## Hf2AlW2C3 (P-3m1): solving for the biaxial strain in the (0001) plane at a wanted strain normal to the plane

Calculations with PBE in VASP were used to find the biaxial strain in the (0001) plane at which the strain normal to the plane of Hf2AlW2C3 (P-3m1) is 2.073 %, within 0.200 %. Only -3, -1.5, +1.5 and +3 % can be run, and nothing in between.

At -1.5 % the result is 1.014 %.

Current result: too low. A crystal that is stretched in a plane usually gets thinner across it, so the correction points one way, and -3 % is the next run. It gives 2.074 %. That is within the tolerance of the target, so the search stops here after two runs.